# Fe3CoB4 (Pm): biaxial strain in the (010) plane required for a target maximum atomic spin moment

At which biaxial strain in the (010) plane does the maximum atomic spin moment of Fe3CoB4 (Pm) come to 1.173 μB, within 0.010 μB? This is determined with PBE in SIESTA. Runs exist for -3.6, -2.4, -1.2 and 0 % and for no other setting.

The first run, at 0 %, gives 1.387 μB. With the first run at an end of the range and its value too high, the remaining candidates all lie on one side. -1.2 % comes next and yields 1.325 μB. A linear estimate from the last two runs puts the target at about -4.1 %. The nearest setting available is -3.6 %, which gives 1.175 μB. This is within tolerance of the target, and the search ends.